This search goes through 11 crystals of four elements to find one whose effective hole mass is 0.137 mₑ, within 0.030 mₑ. Candidates are run one at a time with HLE17 in VASP. All structures were first relaxed with r2SCAN and then used as they were. For each candidate, the minimum direct gap is already available from earlier calculations. The values are as follows.

| candidate | minimum direct gap (eV) |
|---|---|
| ZnBeSn2As4 (I-42m) | 0.43 |
| Mg2GaCuSe4 (I-42m) | 1.82 |
| Ga2BSbAs2 (P3m1) | 0.84 |
| Al2GaSbAs2 (I-4m2) | 1.14 |
| Al3In2As3P2 (R3m) | 1.18 |
| Mg2Cd2HgTe5 (R3m) | 1.06 |
| In2CuAuS4 (I-4) | 0.59 |
| Sc2GaIn2N5 (R-3m) | 1.96 |
| Al2GaAs2P (I-4m2) | 1.96 |
| Na2GaInS4 (I-4) | 3.05 |
| Li2GaInS4 (I-4) | 3.35 |

Among crystals of four elements, a larger minimum direct gap has mostly gone with a larger effective hole mass in earlier results, and the search uses this to choose the next candidate.

We start with Al2GaAs2P, which gives 0.292 mₑ. The target lies below this result, so the search continues with Al3In2As3P2, which has a smaller minimum direct gap of 1.18 eV. It yields 0.285 mₑ. Since the value is too high, we pick Ga2BSbAs2, whose minimum direct gap is smaller at 0.84 eV. The calculation gives 0.126 mₑ. Its result is within the tolerance, so the search stops here with this crystal as the answer.